We want to find the biaxial strain in the (10-10) plane at which Ti (hcp) has an in-plane stress of 4.90 GPa, allowing a tolerance of 0.50 GPa. The calculations use r2SCAN in the unnamed plane-wave code. Only the settings -2.4, -1.2, +1.2 and +2.4 % were available for the runs.

We begin at −2.4 %, which yields −4.77 GPa. With the value too low, the choice of the next setting follows from the fact that more stretching needs more tensile stress. Accordingly, +1.2 % is tried next, and it yields 2.37 GPa. Drawing a straight line through the two most recent points gives roughly +2.5 % for the target. The closest setting we can use is +2.4 %, and it yields 4.56 GPa. The result is close enough to the target of 4.90 GPa, and the search stops after three runs.

The table below lists all runs described above, in the order in which they were made.

| strain (%) | in-plane stress (GPa) |
|---|---|
| −2.4 | −4.77 |
| 1.2 | 2.37 |
| 2.4 | 4.56 |